Among 11 crystals of two elements, we seek a refractive index of 1.42, within 0.06. Each trial is one PBE+D3(BJ) calculation in Quantum ESPRESSO 7.5. A separate method, PBEsol, was used to relax the structures first.

From earlier calculations, the candidates have the following values of minimum direct gap.

```
candidate    structure  minimum direct gap (eV)
GaP        zinc blende                     1.89
BN            wurtzite                     8.35
GaN           wurtzite                     1.98
RbCl         rock salt                     5.06
Cs2O              R-3m                     1.56
NaCl         rock salt                     5.20
ZnS        zinc blende                     2.21
La2O3            P-3m1                     3.99
BP         zinc blende                     3.43
SiC        zinc blende                     4.56
MgF2            rutile                     7.11
```

Earlier results for crystals of two elements show minimum direct gap and refractive index mostly moving in opposite directions: a larger minimum direct gap, a lower refractive index. The next candidate is chosen accordingly.

The first candidate is ZnS, with a refractive index of 2.43. To bring the value down, we choose a larger minimum direct gap. RbCl has 5.06 eV and gives 1.54. By a straight line through the last two points, the target needs a minimum direct gap near 5.44 eV. NaCl, with 5.20 eV, is closest among the rest and yields 1.60. NaCl goes the wrong way, contrary to the rule of thumb. So minimum direct gap is not the whole story. We go on. Since the value is too high, MgF2 follows, its minimum direct gap being larger at 7.11 eV. It yields 1.42. Its value matches 1.42 within the tolerance, so this is the crystal looked for.